PBE+D3(BJ) calculations in GPAW 26.7.0, one candidate at a time, seek a minimum direct gap of 3.9 eV (within 0.1 eV) among 12 crystals that contain chlorine.

The table lists the formation energy of each candidate, as obtained in earlier calculations.

| candidate | structure | formation energy (eV/atom) |
|---|---|---|
| CdHgCl4 | P-4m2 | -0.92 |
| NbBr2Cl2 | Cm | -1.27 |
| HfTi3N4Cl4 | Cmm2 | -1.67 |
| YTaBr2Cl6 | P1 | -1.72 |
| CuSbCl4 | P2/m | -0.71 |
| Cd3Bi2S2Cl8 | C2/m | -0.99 |
| CuAsCl4 | C2/m | -0.58 |
| LiBiSCl2 | Cmcm | -1.23 |
| HfCl4 | C2/c | -1.96 |
| HfTiN2Cl2 | Pmm2 | -1.73 |
| CuBiCl4 | C2/m | -0.80 |
| GaCuBr2Cl2 | Cm | -0.82 |

Among crystals that contain chlorine, those with a higher formation energy have mostly had a smaller minimum direct gap in earlier results, and the choice of candidates follows this.

First candidate: NbBr2Cl2, giving 0.9 eV.

The result is too low, so HfCl4 follows, with a lower formation energy of -1.96 eV/atom. It yields 3.8 eV.

The value falls inside the tolerance, so the search stops with this crystal.